Which of 13 crystals with the spinel structure that contain oxygen has a mean nearest-neighbour distance of 1.934 Å, within 0.008 Å? I calculate the mean nearest-neighbour distance candidate by candidate with SevenNet-0 in SevenNet. I use the known mean atomic mass of each candidate, given in this table:

\begin{tabular}{lr}
\hline
candidate & mean atomic mass (u) \\
\hline
V2CoO4 & 32.1 \\
Co2CuO4 & 35.1 \\
Ni2CuO4 & 35.0 \\
Ga2CuO4 & 38.1 \\
MgCr2O4 & 27.5 \\
In2FeO4 & 49.9 \\
TiNi2O4 & 32.7 \\
MnCr2O4 & 31.8 \\
Al2CuO4 & 25.9 \\
MnIn2O4 & 49.8 \\
MgIn2O4 & 45.4 \\
Sc2ZnO4 & 31.3 \\
In2CuO4 & 51.0 \\
\hline
\end{tabular}

Among crystals with the spinel structure that contain oxygen, a higher mean atomic mass has mostly gone with a larger mean nearest-neighbour distance in earlier results. I let this guide my choice. I begin with In2FeO4 and obtain a mean nearest-neighbour distance of 2.117 Å. Since the result exceeds the target, I choose Sc2ZnO4, with a lower mean atomic mass of 31.3 u. It yields 2.077 Å. With the result above the target, I go to a lower mean atomic mass and calculate Al2CuO4 (25.9 u). It gives 1.934 Å. With this crystal the target is met, and I end the search after three runs.